# Tuning the mean nearest-neighbour distance of WP2 (Cmc2_1) by thickness of a film with (010) faces

I want the thickness of a film with (010) faces at which the mean nearest-neighbour distance of WP2 (Cmc2_1) reaches 2.3195 Å, within 0.0020 Å. I calculate it with PBE in GPAW 26.7.0. Runs are possible at 5.6, 11.2, 16.8 and 22.4 Å only.

First run, at 22.4 Å: 2.2878 Å.

Since the first run sat at an extreme setting and gave too low a value, only one direction is left to search. The next run used 16.8 Å. It gave 2.2897 Å.

Right way, too small a step. I try 5.6 Å, which gives 2.3186 Å.

That is within the tolerance, so I stop here.